# Target maximum atomic spin moment among crystals that contain gallium

Target: a maximum atomic spin moment of 0.89 μB within 0.05 μB, among 8 crystals that contain gallium. Each candidate is calculated in turn with LDA in Quantum ESPRESSO. Earlier calculations provide the volume per atom of every candidate, listed below.

```
candidate    structure  volume per atom (Å³)
Ba2GaFeO4F2     I4/mmm                  12.5
Ga2Fe4Co          R-3m                  10.9
Ga2FeMoGe2       P-4m2                  15.1
Mn2CrGaN        P4/mmm                  10.2
GaInCo4          P-6m2                  11.9
GaFe         CsCl type                  11.2
MnGa            P4/mmm                  12.2
Mn6ZnGaN2        Fm-3m                  10.0
```

Among crystals that contain gallium, those with a larger volume per atom have mostly had a larger maximum atomic spin moment in earlier results, and the choice of candidates follows this.

First candidate: Mn2CrGaN, giving 1.04 μB. The result is too high, so Mn6ZnGaN2 follows, with a smaller volume per atom of 10.0 Å³. It yields 0.91 μB. The value falls inside the tolerance, so the search stops with this crystal.